### Which pressure gives AgBr (rock salt) the minimum direct gap I want

The question here is which pressure gives AgBr (rock salt) a minimum direct gap of 2.64 eV, within 0.03 eV. I calculated it with PBE+D3(BJ) in CP2K. The only settings available for runs are 0, 2, 4, 6 and 8 GPa.

I began with 0 GPa and got 2.58 eV.

Since the starting setting was already an extreme one and the result was too low, I could only move in one direction. The next run, with 2 GPa, gives 2.72 eV. The two neighbouring settings 0 GPa and 2 GPa enclose the target of 2.64 eV, but both results miss it by more than the tolerance. The best I have is 0 GPa, which gives 2.58 eV. By linear interpolation, the target would sit at about 0.9 GPa.